At which biaxial strain in the (0001) plane does GeSn (R3m) attain a mean nearest-neighbour distance of 2.649 Å (tolerance 0.001 Å)? This is addressed with MACE-MPA-0 calculations performed in MACE 0.3.16. Calculations are available only at the following settings: 0, +1, +2 and +3 %.

The first run, at 0 %, gives 2.622 Å. The result so far is too low. Given that stretching a crystal usually moves its atoms apart, +2 % is chosen next and yields 2.640 Å. The linear estimate is +3.0 %. The nearest setting, +3 %, is calculated next and gives 2.649 Å. This lies within the tolerance, and the search ends.